Using share of In replaced by Al to adjust the volume per atom of ScInN2 (C2/m)

Our task is to find the share of In replaced by Al that brings the volume per atom of ScInN2 (C2/m) to 12.342 Å³, within 0.100 Å³. Each trial is a calculation with PET-OMat-S, run in UPET. Runs can only be made at 0, 33.3, 66.7 and 100 %.

The first run, at 100 %, gives 10.130 Å³. The opening run, at one extreme of the settings, fell short of the target. Because of this, only settings on one side are left. We try 66.7 % next and obtain 10.837 Å³.

The last step went the right way but not far enough. The next run goes further, to 33.3 %, and gives 11.523 Å³. The direction was right and the step too short. A run further on, at 0 %, gives 12.304 Å³. This is within the tolerance of the target, so the search ends after four runs.